To find where the density of VN (NiAs type) equals 6.25 g/cm³ within 0.01 g/cm³, we vary the biaxial strain in the (0001) plane and calculate each setting with PET-OMat-S in UPET. We compute this quantity only at -1, -0.5, 0, +0.5 and +1 %.

At 0 %, the calculation yields 6.28 g/cm³. Because stretching a crystal usually lowers its density and the present value is too high, we choose +0.5 % as the next setting. It gives 6.23 g/cm³. The neighbouring settings 0 % and +0.5 % bracket the target of 6.25 g/cm³, yet both results lie outside the tolerance. Setting +0.5 % comes closest at 6.23 g/cm³. Linear interpolation between the two places the target near +0.30 %.